Setting the density of Sc6AlHgC2 (P4/mmm) by varying the biaxial strain in the (001) plane

We determine the biaxial strain in the (001) plane at which Sc6AlHgC2 (P4/mmm) has a density of 4.954 g/cm³. The tolerance is 0.009 g/cm³. Calculations use PBEsol as implemented in Quantum ESPRESSO 7.5. Calculations are available only at -2.25, -1.5, -0.75 and 0 %.

We begin with 0 %, which gives 4.839 g/cm³. The result to date is too low. The next step follows from the fact that stretching a crystal usually lowers its density. Setting −0.75 % gives 4.894 g/cm³. A linear estimate places the target near −1.57 %. The closest available setting is −1.5 %. The run gives 4.953 g/cm³. It matches 4.954 g/cm³ within the tolerance. The search ends after three runs.